Among 12 crystals of space group Pm-3n, the task is to identify a crystal whose minimum optical phonon frequency equals 150.0 cm⁻¹ within 4.0 cm⁻¹. Each candidate in turn is calculated with PET-OMAD-S in UPET.

Each candidate's mean atomic mass is known from the outset and is listed below.

| candidate | mean atomic mass (u) |
|---|---|
| V3Au | 87.4 |
| Ti3Hg | 86.0 |
| Re3Sn | 169.3 |
| Cr3Si | 46.0 |
| Nb3Sb | 100.1 |
| V3Pb | 90.0 |
| Nb3Ir | 117.7 |
| Al3Pt | 69.0 |
| Ta3Sb | 166.2 |
| Zr3Hg | 118.6 |
| V3Sb | 68.6 |
| Mo3Si | 79.0 |

Among crystals of space group Pm-3n, earlier results show that those with a higher mean atomic mass mostly have a lower minimum optical phonon frequency. This trend guided the choice of candidates.

The search begins with Cr3Si, for which the calculation gives 216.0 cm⁻¹.

The value exceeds the target, and the search therefore moves to a higher mean atomic mass. For Nb3Sb, with a mean atomic mass of 100.1 u, the result is 108.0 cm⁻¹.

A straight line through the last two results puts the target at a mean atomic mass of about 79.1 u. Of the remaining candidates, Mo3Si comes nearest, with 79.0 u, and it gives 148.6 cm⁻¹.

This crystal is therefore the one that was sought, found after three runs.